**Picking out a crystal with the right effective electron mass from crystals of space group Cmc2_1**

The task is to pick, from 15 crystals of space group Cmc2_1, a crystal whose effective electron mass is 1.700 mₑ, give or take 0.060 mₑ. Each candidate is calculated in turn with PBEsol, using VASP.

Earlier calculations give us the band gap of every candidate. These values are collected in the following table.

```
candidate,band gap (eV)
CsRbS3,1.4
RbNaS3,1.2
Ca2Nb2O7,2.9
LiSi2N3,5.0
Rb2S3,1.3
Ba2Nb2O7,2.6
Li2SnS3,2.2
Cs2VAgO4,2.6
La2ZrTiO7,3.0
Cd3Se2S,0.7
Rb2Se3,0.6
Ba2YInSe5,1.1
RbKS3,1.3
Sr2YInSe5,1.3
Ca2YInSe5,1.3
```

When we choose among the candidates, a pattern from earlier results helps. In crystals of space group Cmc2_1, those with a larger band gap mostly also have a larger effective electron mass. The first candidate is La2ZrTiO7. Its effective electron mass comes out as 1.931 mₑ. Since the value exceeds the target, the next candidate should have a smaller band gap. The calculation for Ba2Nb2O7, whose band gap is 2.6 eV, gives 0.872 mₑ. From a straight line through the two most recent results, we aim for a band gap of about 2.9 eV. The nearest candidate left is Ca2Nb2O7, at 2.9 eV, and the calculation gives 1.246 mₑ. Here the search stops without a result. If we follow the rule that guided it and look at the values gathered so far, the band gap we are after should be between 2.9 eV and 3.0 eV. No untried candidate sits inside those bounds. Of all the crystals we computed in three runs, La2ZrTiO7 came closest, with a value of 1.931 mₑ.